The task is to find the strain along [001] under uniaxial stress at which the transverse strain of FeCoNi2 (P4mm) reaches -0.4 %, within 0.1 %. MACE-MPA-0 calculations in MACE 0.3.16 provide the answer. The setup permits calculations at -2, -1, +1 and +2 % and at no other settings.

The search begins at +2 %, which gives -0.7 %. The current result is too low, and a crystal that is stretched in one direction usually shrinks across it. The search therefore tries +1 % next and obtains -0.4 %. That result meets the tolerance, and the search ends after two runs.